# The biaxial strain in the (001) plane at which SiGe3 (Cm) reaches the density I was after

Using Tersoff in LAMMPS 22 Jul 2025, I looked for the biaxial strain in the (001) plane at which the density of SiGe3 (Cm) equals 4.844 g/cm³ to within 0.020 g/cm³. The settings available to me were limited to -3, -1.5, 0, +1.5 and +3 %.

The first calculation, at 0 %, comes out at 4.655 g/cm³.

So far the value was too low. It is well established that stretching a crystal usually lowers its density, so the next setting to try was -3 %, and it gave 4.855 g/cm³.

That is close enough to the target of 4.844 g/cm³, so the search ends after two runs.